Searching among films with (11-20) faces for a given ionisation energy

The task is to find, among 14 films with (11-20) faces, a crystal whose ionisation energy is 6.57 eV to within 0.10 eV. Each candidate is calculated in turn with HSEsol, using VASP 6.6.1. The structures entering these calculations come from an earlier relaxation with PBEsol.

For every candidate the band gap is known from earlier calculations, and the table below summarises these values.

\begin{tabular}{lrrr}
\hline
candidate & crystal structure & film & band gap (eV) \\
\hline
Cd3Hg2Ge5N10(11-20) & – & 8 Å, Hg at the surface & 0.922 \\
KNaI2(11-20) & R-3m & 7.1 Å & 4.175 \\
Zn2SeS(11-20) & R3m & 3.9 Å & 3.695 \\
Hg2SeS(11-20) & P3m1 & 6.4 Å & 1.970 \\
AlBSbAs(11-20) & R3m & 5.8 Å & 0.369 \\
ScInN2(11-20) & P3m1 & 7.1 Å & 2.333 \\
GaInAs2(11-20) & R3m & 8.3 Å & 1.662 \\
Al2PN(11-20) & P3m1 & 3.5 Å & 3.556 \\
Y6Sc3Al3Se4O14(11-20) & – & 8 Å, Se at the surface & 3.715 \\
TiSiC2(11-20) & P3m1 & 9.7 Å & 1.735 \\
SrCdF4(11-20) & R-3m & 7.9 Å & 6.042 \\
Na4H2BrCl(11-20) & – & 7 Å, Br at the surface & 4.275 \\
Pb2TeS(11-20) & R-3m & 4.4 Å & 2.109 \\
Al2InP3(11-20) & P3m1 & 7.9 Å & 2.024 \\
\hline
\end{tabular}

Since earlier results for films with (11-20) faces show that those with a larger band gap mostly have a higher ionisation energy, we let the band gap guide our choice.

We begin the search with AlBSbAs(11-20), obtaining an ionisation energy of 4.52 eV. Too low. A crystal with a larger band gap should bring us closer, so we try Al2PN(11-20) with 3.556 eV, which gives 6.42 eV. From the last two results, a linear estimate gives a band gap of roughly 3.808 eV. Among the candidates left, Y6Sc3Al3Se4O14(11-20) is nearest with 3.715 eV. The result is 7.45 eV. Too high. A crystal with a smaller band gap should bring us closer, so we try Zn2SeS(11-20) with 3.695 eV, which gives 6.63 eV. This is the crystal we wanted, found after four runs.